**Finding a target formation energy among crystals that contain zinc**

Among 12 crystals that contain zinc, I searched for the one whose formation energy is -0.292 eV/atom, with a tolerance of 0.040 eV/atom. I calculated the formation energy for each candidate in turn using PBEsol in the unnamed code. The following table shows the volume per atom of the candidates, as known from earlier calculations.

```
candidate	structure	volume per atom (Å³)
SrZnAu5	I-4m2	19.1
ZnCu3O4	Pmmm	9.3
CaZn5	P6/mmm	16.7
ZnHg3Te2S2	Cm	27.9
Zn2Sn3O5	R-3m	13.1
Zn6SeS5	P3m1	19.7
Zn2GeO3	P3m1	13.1
La6MgZn	P4/mmm	30.1
ZrTiZn2O6	R3	10.9
MgZnS2	P-4m2	20.8
Zn3CdO4	Pm	12.7
HgZnTe2	I-42d	30.9
```

Among crystals that contain zinc, a larger volume per atom mostly goes with a higher formation energy, according to earlier results. This helped me decide which candidate to try.

I began the search with Zn6SeS5 and obtained -0.794 eV/atom. This was too low, so I chose a crystal with a larger volume per atom next: MgZnS2, whose volume per atom is 20.8 Å³. It gave -1.115 eV/atom. The result of MgZnS2 went against the trend I had assumed, which means the volume per atom does not explain everything. I continued with the remaining candidates. Since the result was below the target, I moved to a larger volume per atom and tried HgZnTe2 (30.9 Å³), which gave -0.270 eV/atom. So this is the crystal I was searching for, and I stopped at this point.